We search for the biaxial strain in the (001) plane that brings the density of GeO2 (rutile) to 5.94 g/cm³, allowing 0.01 g/cm³, using PBE in VASP. The available runs cover -3, -2, -1 and 0 % and no other settings.

The search begins at -1 %, which gives 6.02 g/cm³. Setting 0 % is tried next and gives 5.94 g/cm³. The choice follows from the last result being too high, since stretching a crystal usually lowers its density. With this, the target is met and the search is complete.